Which of 15 point defects in crystals that contain carbon has a change in volume per atom of −2.274 %, within 0.100 %? The change in volume per atom is calculated with r2SCAN in VASP, one candidate at a time.

For reference, the distance to the site's neighbours of each candidate, known from previous calculations, is tabulated here.

| candidate | crystal structure | defect | mean distance to neighbours (Å) |
|---|---|---|---|
| Si3Ge3C2 | P3m1 | Al-doped, cell of 32 atoms | 2.3299 |
| MgCO3 | R-3c | Co-doped, cell of 40 atoms | 2.1052 |
| Si6SnC7 | R3m | 4.76% B | 2.0427 |
| Nb2Cr2CN | P4mm | Ta-doped, cell of 24 atoms | 2.1812 |
| Si3GeSnC3 | P3m1 | Ga-doped, cell of 32 atoms | 2.2847 |
| Nb2CN | P-6m2 | Cl-doped, cell of 48 atoms | 2.3795 |
| SiC | Cm | B-doped, cell of 32 atoms | 1.7370 |
| Mo3Si5C8 | P3m1 | 4.17% N | 1.9388 |
| ZrHfCN | R3m | S-doped, cell of 28 atoms | 2.4922 |
| VWC2 | Pmm2 | 6.25% B | 2.2030 |
| Nb3W3C5 | Cm | 6.67% B | 2.2110 |
| Si3GeC2 | C222 | Sn-doped, cell of 24 atoms | 2.4087 |
| TaSi3C4 | P3m1 | N-doped, cell of 32 atoms | 1.9425 |
| Si8Ge7C | Amm2 | 7.14% Sb | 2.5498 |
| TiTa2Nb3C6 | Pm | 16.7% Cl | 2.5818 |

Previous results show that, for point defects in crystals that contain carbon, the distances to the site's neighbours and changes in volume per atom mostly rise together: a larger distance to the site's neighbours goes with a larger change in volume per atom. The choice was made accordingly.

For TiTa2Nb3C6 with 16.7% Cl, taken first, the change in volume per atom is found to be 9.608 %. Since the result is too high, B-doped SiC follows, its distance to the site's neighbours being smaller at 1.7370 Å. It gives −2.219 %. The crystal sought is therefore this one. No further candidates were examined.